# Search over the biaxial strain in the (001) plane for a target mean nearest-neighbour distance of CaMgAsI (Pmm2)

For CaMgAsI (Pmm2), the biaxial strain in the (001) plane giving a mean nearest-neighbour distance of 2.7310 Å (within 0.0010 Å) is determined by a series of PBE+D3(BJ) runs in SIESTA. No settings other than 0, +1, +2 and +3 % were considered in the runs.

At 0 %, the first run yields 2.7267 Å. The result is too low, and stretching a crystal usually moves its atoms apart. The next setting is therefore +1 %, for which 2.7341 Å is obtained. The results for the neighbouring settings 0 % and +1 % bracket the target of 2.7310 Å, and no setting in between is available. Neither is within the tolerance. +1 % is closest, with 2.7341 Å. By linear interpolation the target corresponds to about +0.6 %.